Task: find which of 11 crystals of two elements has a minimum direct gap of 5.312 eV, within 0.200 eV. Minimum direct gap is calculated one candidate at a time with PBE0@PBE in GPAW. Before the calculations, each structure was relaxed with r2SCAN. The table gives the known mean atomic mass of every candidate.

| candidate | mean atomic mass (u) |
|---|---|
| CaF2 (P4/mmm) | 26 |
| SiGe (P-3m1) | 50 |
| Os2Ge3 (P-4c2) | 120 |
| Si7Ge (P-4m2) | 34 |
| Si7Ge (I-42m) | 34 |
| AlAs (zinc blende) | 51 |
| Sr2Si (antifluorite) | 68 |
| Ga2O3 (C2/m) | 37 |
| SiC7 (P3m1) | 14 |
| Nb2O5 (C2/c) | 38 |
| Na3Sb (P6_3/mmc) | 48 |

Earlier results for crystals of two elements mostly pair a higher mean atomic mass with a smaller minimum direct gap. The next candidate is chosen on that basis.

Starting with Si7Ge (I-42m), the calculated minimum direct gap is 1.827 eV. The result is below target. Next is SiC7, with a lower mean atomic mass of 14 u, giving 5.307 eV. The target is met within the tolerance, and this crystal ends the search.